Which of these 11 crystals with the cubic perovskite structure has a Debye temperature of 781.0 K, within 10.0 K? We calculate the Debye temperature one candidate at a time with PBE in GPAW 26.7.0. The mean atomic mass is already known for every candidate and is listed below.

\begin{tabular}{lr}
\hline
candidate & mean atomic mass (u) \\
\hline
PbTiO3 & 60.6 \\
SrZrO3 & 45.4 \\
SnSiO3 & 39.0 \\
SrTiO3 & 36.7 \\
BaNbO3 & 55.6 \\
GeSiO3 & 29.7 \\
RbCdCl3 & 60.8 \\
HfSnO3 & 69.0 \\
BaIrO3 & 75.5 \\
SrHfO3 & 62.8 \\
AlInO3 & 38.0 \\
\hline
\end{tabular}

Earlier results for crystals with the cubic perovskite structure show that those with a higher mean atomic mass mostly have a lower Debye temperature. We use this to guide the choice.

The search opens with SnSiO3. Its Debye temperature is 657.9 K.

The result is below the target, so the next pick has a lower mean atomic mass. That is GeSiO3, with 29.7 u, and it gives 778.8 K.

With that, we have found the crystal we wanted, and no further candidates need checking.